The search covers 8 titanium vacancies and stops at one whose defect formation energy is 4.515 eV, within 0.300 eV. Calculations use PBE in GPAW 26.7.0, one candidate per run. The following table lists the outward shift of the neighbours for each candidate, taken from earlier calculations.

| candidate | crystal structure | defect | mean outward shift of neighbours (Å) |
|---|---|---|---|
| TiWC | P3m1 | Ti vacancy, cell of 26 atoms | 0.07 |
| Ti7NiSi8 | Cm | Ti vacancy (site 4 of 5), cell of 31 atoms | -0.14 |
| ZrTiSi4 | Amm2 | Ti vacancy, cell of 29 atoms | -0.09 |
| TiTaSi4 | P2_1/m | Ti vacancy, cell of 23 atoms | -0.10 |
| Ti2SiGe | Pmmm | Ti vacancy (site 1 of 2), cell of 31 atoms | -0.06 |
| Hf2Ti3NbC6 | C2/m | Ti vacancy (site 2 of 2), cell of 23 atoms | 0.05 |
| Ti5Ge3 | P6_3/mcm | Ti vacancy (8-fold site), cell of 31 atoms | -0.07 |
| Hf2TiC3 | P-3m1 | Ti vacancy, cell of 23 atoms | 0.09 |

In titanium vacancies, the defect formation energy is mostly higher when the outward shift of the neighbours is larger, as earlier results show. The search uses this trend to pick candidates. For the Ti vacancy in Hf2TiC3, the first candidate, the result is 8.917 eV. Too high. The next candidate, the Ti vacancy in Ti2SiGe, has a smaller outward shift of the neighbours of -0.06 Å and gives 1.877 eV. The result lies below the target. Next is the Ti vacancy in Hf2Ti3NbC6, whose outward shift of the neighbours of 0.05 Å is larger, and the calculation gives 8.473 eV. The search ends without a match. Based on the results so far and the rule that guided the search, the wanted crystal should have an outward shift of the neighbours between -0.06 Å and 0.05 Å, but none of the untried candidates falls in this range. The closest result came from the Ti vacancy in Ti2SiGe, with 1.877 eV.